The aim is to find, among 8 crystals that contain sulfur, a crystal whose effective electron mass is 0.08 mₑ within 0.01 mₑ. Each candidate is calculated in turn with PBE+rVV10L in VASP. Before these calculations, the structures were relaxed with PBE. Earlier calculations provide the band gap for every candidate. The following table collects these values.

\begin{tabular}{lrr}
\hline
candidate & structure & band gap (eV) \\
\hline
Mg6SeS5 & P3m1 & 2.6 \\
ZrZnCu2S4 & I-4 & 1.1 \\
NaLuSeS & I4\_1md & 1.9 \\
Zn6SeS5 & P3m1 & 1.4 \\
Cd2SeS & P-4m2 & 0.7 \\
HfSnS4 & Imma & 0.3 \\
Cd6SeS5 & P3m1 & 0.6 \\
ZnAl2S4 & spinel & 2.4 \\
\hline
\end{tabular}

The choice of candidates is guided by earlier results for crystals that contain sulfur. In these, the effective electron mass is mostly larger when the band gap is larger. Candidate 1 is ZnAl2S4. Its effective electron mass is 0.43 mₑ. This result is too high, so the next candidate should have a smaller band gap. It is Cd2SeS, with a band gap of 0.7 eV, and gives 0.08 mₑ. This crystal meets the target within the tolerance. The search is complete.